## Search over biaxial strain in the (0001) plane for the density of TiSnSe4 (P-3m1)

At which biaxial strain in the (0001) plane does TiSnSe4 (P-3m1) have a density of 5.734 g/cm³? Tolerance 0.007 g/cm³. Runs use PBE+D3(BJ) in GPAW 26.7.0. The available settings are 0, +0.5, +1 and +1.5 %. Nothing in between can be run.

Initial setting +1.5 %. Got 5.680 g/cm³. The result is too low. From physics, stretching a crystal usually lowers its density. So the search goes to +0.5 %. It gives 5.746 g/cm³. Between +0.5 % and +1.5 %, then. Ran +1 %. Result: 5.713 g/cm³. None of the settings gives a result within the tolerance. The target, 5.734 g/cm³, lies between the results of the neighbours +0.5 % and +1 %. +0.5 % is nearest, with 5.746 g/cm³. A straight line between them gives about +0.68 % at the target.